Here 10 crystals of space group R3m are checked one at a time for a maximum zone-centre phonon frequency without LO shift of 440 cm⁻¹, to within 20 cm⁻¹, using LDA in CP2K.

Earlier calculations give the bulk modulus for each candidate:

<table>
<tr><th>candidate</th><th>bulk modulus (GPa)</th></tr>
<tr><td>Al4Sb3As</td><td>59.6</td></tr>
<tr><td>ScZnInO4</td><td>169.3</td></tr>
<tr><td>GeBi2Te3S</td><td>44.6</td></tr>
<tr><td>ScBiTe2S</td><td>48.8</td></tr>
<tr><td>MoTeSe</td><td>49.7</td></tr>
<tr><td>AgBiSbI</td><td>40.9</td></tr>
<tr><td>Zn5Te2S3</td><td>69.3</td></tr>
<tr><td>ScAsTe2Se</td><td>51.4</td></tr>
<tr><td>AlAsPN</td><td>96.0</td></tr>
<tr><td>Al4As3P</td><td>77.7</td></tr>
</table>

Earlier results for crystals of space group R3m show that those with a higher bulk modulus mostly have a higher maximum zone-centre phonon frequency without LO shift. We use this to choose the next candidate.

For ScBiTe2S, the first candidate, the calculation gives 246 cm⁻¹. That is below the target. A crystal with a higher bulk modulus should help, so Al4As3P (77.7 GPa) is next, giving 440 cm⁻¹. That matches 440 cm⁻¹ within the tolerance, so this is our crystal.